Crystals that contain gallium: screening by minimum direct gap

The minimum direct gap of 12 crystals that contain gallium is calculated one candidate at a time, with r2SCAN+D4 in VASP, until one comes within 0.090 eV of 0.549 eV. For each candidate, the mean atomic mass is known in advance. The values are:

```
candidate,structure,mean atomic mass (u)
GaAgO2,R-3m,52.4
GaInCu2O4,P2/m,47.0
Al2Ga3As5,R3m,63.8
AlGa2N3,P3m1,34.7
GaS,R3m,50.9
GaInAg2Te4,Fmm2,113.8
GaBN2,P-4m2,27.1
GaSb,zinc blende,95.7
GaIn3Te4,P3m1,115.6
GaN,wurtzite,41.9
GaBAs2,P-4m2,57.6
GaAs,zinc blende,72.3
```

The choice was guided by a trend found in earlier results for crystals that contain gallium: where the mean atomic mass is higher, the minimum direct gap is mostly smaller.

The first candidate is GaBAs2, with a calculated minimum direct gap of 0.939 eV. This result is too high, so a crystal with a higher mean atomic mass is taken next: Al2Ga3As5, with 63.8 u. It gives 1.401 eV. The calculation for Al2Ga3As5 moved the result away from the target, in contradiction to the rule of thumb. The mean atomic mass alone does not decide the outcome, and further candidates are calculated. Since the result is too high, GaSb is chosen next for its higher mean atomic mass of 95.7 u. Its calculated value is 0.487 eV. This crystal is therefore the one sought.